The pressure is varied until the lattice parameter a of Al4TeSeS2 (P3m1) lies within 0.01 Å of 3.63 Å. The lattice parameter a is obtained with r2SCAN+D3(BJ) in the unnamed plane-wave code. Only the settings 0, 1.5, 3 and 6 GPa are available for calculation.

The first run, at 1.5 GPa, gives 3.71 Å. The search has so far given a value that is too high. We used the fact that pressure usually shortens the lattice parameters to choose the next setting. That setting is 3 GPa. The result is 3.68 Å.

Drawing a straight line through the last two runs gives about 5.5 GPa. At 6 GPa, the nearest available setting, the result is 3.63 Å. The target is met within the tolerance. The search ends with this run.